### Screening films that contain titanium for a target density of states near the Fermi level

Which of these 11 films that contain titanium comes to a density of states near the Fermi level of 0.78 states/eV per atom within 0.02 states/eV per atom? Candidates are taken one at a time, with PBE calculations in VASP. From earlier work, the mean nearest-neighbour distance of each candidate is as follows.

```
candidate       crystal structure                     film  mean nearest-neighbour distance (Å)
ZrTi2N3(001)                 Immm                   13.9 Å                               2.1145
HfTiN2(010)                  Pmmn                    6.6 Å                               2.1281
Ti2SnC(11-20)            P6_3/mmc                    4.8 Å                               2.2504
HfTiSi2(010)               Pmc2_1                   15.4 Å                               2.5222
TiMo2(010)                   Fmmm                    9.1 Å                               2.6885
ZrTi4N5(001)                 Immm                    7.6 Å                               2.0296
TiTaSiGe(100)                Pmmn                    3.6 Å                               2.5844
HfTiGe2(010)                 Amm2                    7.7 Å                               2.6866
TiMo3CN(100)                 Imm2                    4.3 Å                               2.1016
TiTaSi2(11-20)               R-3m                    7.2 Å                               2.5133
Ti2Ag(0001)                     –  14 Å, Ag at the surface                               2.8315
```

Earlier results for films that contain titanium show that those with a larger mean nearest-neighbour distance mostly have a higher density of states near the Fermi level, which guides the choice here.

1. A first run on Ti2Ag(0001) returns a density of states near the Fermi level of 1.02 states/eV per atom.
2. That is too high, so a crystal with a smaller mean nearest-neighbour distance is next: HfTiSi2(010), whose mean nearest-neighbour distance is 2.5222 Å. It gives 0.63 states/eV per atom.
3. Linear estimate from the last two results: a mean nearest-neighbour distance of about 2.6412 Å. The closest remaining candidate is HfTiGe2(010), at 2.6866 Å, which gives 0.79 states/eV per atom.

That is the one. Three runs in all.